I wanted to find the biaxial strain in the (010) plane at which the density of TaNb2CN2 (Imm2) reaches 10.00 g/cm³, within 0.03 g/cm³, using PET-OMat-S calculations in UPET. The available settings are limited to -2, -1, 0, +1 and +2 %, and I have no runs at any other value.

Starting point: +1 %, result 9.90 g/cm³.

The last value was too low. Because stretching a crystal usually lowers its density, I chose 0 % for the next run, and it gave 10.06 g/cm³. I found no setting that gives 10.00 g/cm³ within the tolerance. The settings 0 % and +1 % are adjacent, and their results lie on either side of the target without reaching it. Of the two, 0 % comes closest with 10.06 g/cm³. Interpolating linearly, the target would be reached at about +0.4 %.